Calculations with PBE in GPAW are used to locate the biaxial strain in the (001) plane at which the volume per atom of CuAgS2 (P2_1/c) reaches 19.74 Å³ to within 0.04 Å³. Runs are limited to -2.4, -1.2, 0, +1.2 and +2.4 %, and no intermediate settings are available.

Starting at +1.2 %, we obtain 20.07 Å³. Physically, stretching a crystal usually gives it more volume. As the value so far is too high, the next run was made with −1.2 %, which yields 19.64 Å³.

The runs at −1.2 % and +1.2 % fall on either side of the target, so we continue at 0 %, between them, and find 19.86 Å³. No setting meets the tolerance. The target of 19.74 Å³ lies between the results for the neighbouring settings −1.2 % and 0 %, but neither is close enough. The closer of the two is −1.2 %, with 19.64 Å³, and a straight line between the two results reaches the target at about −0.7 %.